AlAs (zinc blende): biaxial strain in the (110) plane needed for a given phonon-limited hole mobility at 300 K

Target: phonon-limited hole mobility at 300 K of 341 cm²/(V s) for AlAs (zinc blende), within 10 cm²/(V s). Setting to vary: biaxial strain in the (110) plane. Calculations with PBEsol in Quantum ESPRESSO. For the mobility, the bands were fitted to HSE06 in VASP, and the electron–phonon couplings come from a GGA in Quantum ESPRESSO. We can compute at -2.4, -1.6, -0.8 and 0 % and at no other settings.

Initial setting 0 %. Got 189 cm²/(V s). The first run used the setting at one end of the range. Its value was too low. Only settings on one side are left, so -1.6 % is next. It gives 336 cm²/(V s). This meets the target of 341 cm²/(V s). Done after two runs.